# Which of the crystals that contain arsenic has the wanted band gap

A band gap of 0.51 eV, to within 0.09 eV, is wanted from among 9 crystals that contain arsenic. The band gap is worked out in GPAW with HSE06@PBE, one crystal at a time. The structures had been relaxed beforehand with PBEsol.

Each candidate's mean atomic mass is known beforehand. The values are as follows.

| candidate | structure | mean atomic mass (u) |
|---|---|---|
| Ca3AsCl3 | Pm-3m | 43.07 |
| Al2Ga3InAs4P2 | Pm | 61.63 |
| SbAsTe2S | Cm | 96.79 |
| InAsO4 | I4_1/a | 42.29 |
| Al8As5P3 | Pm | 42.71 |
| Al8BiAs7 | Pmm2 | 59.33 |
| Al5Sb3AsP | Cm | 60.61 |
| Al2BSb2As | Cm | 63.87 |
| Na3AsS4 | P-43m | 34.02 |

For crystals that contain arsenic, earlier results link a higher mean atomic mass with a smaller band gap in most cases. That trend steers the choice of candidate. The search starts with Al8BiAs7, whose band gap comes out at 1.19 eV. Since the value is too high, Al2BSb2As is chosen for its higher mean atomic mass of 63.87 u. Its result is 0.89 eV. Too high. The next candidate should have a higher mean atomic mass, so SbAsTe2S (96.79 u) is tried. It gives 0.45 eV. That result meets the target of 0.51 eV, and the search stops after three runs.